**The formation energy of crystals that contain barium: a screening for a specified value**

The question is which of 14 crystals that contain barium has a formation energy of −2.86 eV/atom, within 0.10 eV/atom. The formation energy is calculated for one candidate at a time with PBE in VASP 6.6.1.

The volume per atom of each candidate is known from earlier calculations and is listed below.

```
candidate      structure  volume per atom (Å³)
BaMg2As2           P-3m1                 27.54
BaNb2V2O11          R-3m                 16.19
Ba3Mn4Si16        I4/mmm                 18.29
BaCr2Bi2O         P4/mmm                 23.87
BaSrMgTeO6         F-43m                 13.44
BaZr2SnO6           Amm2                 15.10
BaNa2Si4            Ima2                 26.51
Ba2Ti3PbO9          P3m1                 13.31
Ba3Mg2Hf3Sb10       Amm2                 28.32
BaPbBiSbS6            Cm                 27.08
Ba3Sr3Ge2S2        P-4m2                 38.90
Ba2TmCoTe5        Cmc2_1                 35.45
Ba2SrHf2TiO9        Cmmm                 13.95
BaHg2TeC            P3m1                 27.57
```

For crystals that contain barium, the formation energy is mostly higher where the volume per atom is larger, according to earlier results. This relation informs the selection.

The first crystal taken up is Ba2TmCoTe5, and its formation energy is found to be −1.36 eV/atom.

This is above the target, so a crystal with a smaller volume per atom is taken next. The choice is BaNa2Si4, whose volume per atom is 26.51 Å³, and it gives −0.17 eV/atom.

The result for BaNa2Si4 moved away from the target, contrary to the rule of thumb, which shows that the volume per atom is not the only factor. The search continues. As the value is too high, a candidate with a smaller volume per atom is selected, namely Ba2Ti3PbO9, with 13.31 Å³. Its result is −2.84 eV/atom.

This satisfies the tolerance, so the crystal is the one sought. The search required three runs in total.